Here we search for the biaxial strain in the (0001) plane that gives WMo2 (CdI2 type) a Fermi velocity of 7.82 ×10⁵ m/s, within 0.04 ×10⁵ m/s. Each run is a calculation with r2SCAN+rVV10 in VASP. For this question, the runs are limited to 0, +1.2, +2.4 and +3.6 %. Other settings cannot be computed here.

For a start, we try 0 %, which gives 8.09 ×10⁵ m/s.

Here is what we know so far: the first run used the end of the range, and its value is too high. The remaining settings all lie on one side of it. Trying +2.4 % next, we get 7.56 ×10⁵ m/s.

Following a straight line through the last two runs, the target should be at about +1.2 %. So we try +1.2 %, the nearest available setting, and get 7.84 ×10⁵ m/s.

This result is within the tolerance, and we are done after three runs.